### Target in-plane stress for Ti2Al2RhRu3 (P4/mmm): search over biaxial strain in the (001) plane

The aim is to find the biaxial strain in the (001) plane at which the in-plane stress of Ti2Al2RhRu3 (P4/mmm) reaches -9.736 GPa, within 0.900 GPa. This is determined by calculations with r2SCAN in VASP. Calculations are available only at the following settings: -2, -1, +1 and +2 %.

The search starts at -1 %, with a result of -4.782 GPa.

It is known that more stretching needs more tensile stress. As the value was too high, the search moved to -2 %, and the result was -9.698 GPa. With -9.698 GPa at -2 %, the target of -9.736 GPa is met. In total, two runs were made.